Finding the pressure that gives KInP2S7 (C2) the lattice parameter c we want

I searched for the pressure at which the lattice parameter c of KInP2S7 (C2) is 6.6551 Å, give or take 0.0200 Å, using HSE06 in the unnamed code. Only 0, 0.5, 1 and 2 GPa are available as settings for these runs.

I started at 1 GPa, which gave 6.3217 Å. With the current value too low, and given that pressure usually shortens the lattice parameters, the sensible next step was 0 GPa. It produced 6.6527 Å. This lands close enough to the target of 6.6551 Å, and the search ended after two runs.